The task is to find which of 9 crystals that contain nitrogen has a mean nearest-neighbour distance of 2.0361 Å, within 0.0090 Å. The mean nearest-neighbour distance is calculated for one candidate at a time with PBE in the unnamed plane-wave code.

The candidates and their known values of the mean atomic mass are listed below.

| candidate | mean atomic mass (u) |
|---|---|
| Mg4SiSn3N8 (P3m1) | 37.09 |
| HfTa2Nb2N5 (I4mm) | 79.62 |
| ZrHf2Nb2N5 (Imm2) | 70.41 |
| HfCrCN (P3m1) | 64.13 |
| ZrWN2 (P-3m1) | 75.77 |
| Ga2PN (R3m) | 46.11 |
| Fe14CoNiN4 (I4/mmm) | 47.77 |
| CaAg2IN (P4/mmm) | 79.34 |
| Ga2InN3 (P6_3mc) | 49.38 |

For crystals that contain nitrogen, previous results indicate that the mean nearest-neighbour distance is mostly larger when the mean atomic mass is higher. This is used to order the candidates.

Starting with HfCrCN, the result was 2.1318 Å. Too high. Following the rule of thumb, Fe14CoNiN4 was chosen next for its lower mean atomic mass of 47.77 u, and it gave 2.0419 Å. The result matches the target of 2.0361 Å, so this is the crystal that was looked for. The search took two runs.